Density of states near the Fermi level of Ge3C (P6_3mc) as a function of thickness of a film with (10-10) faces

We seek the thickness of a film with (10-10) faces that brings the density of states near the Fermi level of Ge3C (P6_3mc) to 0.25 states/eV per atom, within 0.01 states/eV per atom, using PBEsol calculations in GPAW 26.7.0. The admissible settings are 6.2, 9.3, 12.5 and 15.6 Å, and no others.

The first run is at 6.2 Å and gives 0.47 states/eV per atom. Since the first run already sat at an end of the range and came out too high, every remaining candidate lies on one side of it. Next: 9.3 Å. Result: 0.31 states/eV per atom. The step helped but fell short. Going further, to 15.6 Å, gives 0.19 states/eV per atom. The target lies between the results at 9.3 Å and 15.6 Å, so 12.5 Å, between them, is next. It gives 0.25 states/eV per atom. The target is 0.25 states/eV per atom, and this result is within the tolerance. Total: four runs.